Which of 11 crystals that contain iron reaches a density of states near the Fermi level of 0.9 states/eV per atom, within 0.1 states/eV per atom, is settled by calculation. With LDA in the unnamed plane-wave code, the candidates are treated one at a time. For each candidate, the mean nearest-neighbour distance is already known from previous calculations, and the table below gathers them.

| candidate | mean nearest-neighbour distance (Å) |
|---|---|
| Fe2SeS (P-6m2) | 2.29 |
| AlFe3 (Fm-3m) | 2.41 |
| FeCoPd2B4 (Pm) | 1.96 |
| Mn2FeNi (P4/mmm) | 2.39 |
| Al3Fe5 (Cmmm) | 2.39 |
| FePt (CsCl type) | 2.58 |
| LiFeSeS (P3m1) | 2.18 |
| MnFe3 (P4/mmm) | 2.38 |
| FeCoPt2B4 (Pm) | 1.94 |
| FePd (CsCl type) | 2.57 |
| FeN (zinc blende) | 1.79 |

Within crystals that contain iron, earlier results show a larger mean nearest-neighbour distance mostly paired with a higher density of states near the Fermi level, and this is what guides the choice here.

1. The search starts with LiFeSeS. Its density of states near the Fermi level is 0.6 states/eV per atom.
2. The value falls short, so we pick MnFe3, whose mean nearest-neighbour distance is larger at 2.38 Å. It yields 1.1 states/eV per atom.
3. A linear estimate from the last two results places the target near a mean nearest-neighbour distance of 2.30 Å. The closest candidate left is Fe2SeS, with 2.29 Å. It yields 0.9 states/eV per atom.

With this, the crystal that matches the target of 0.9 states/eV per atom has been found.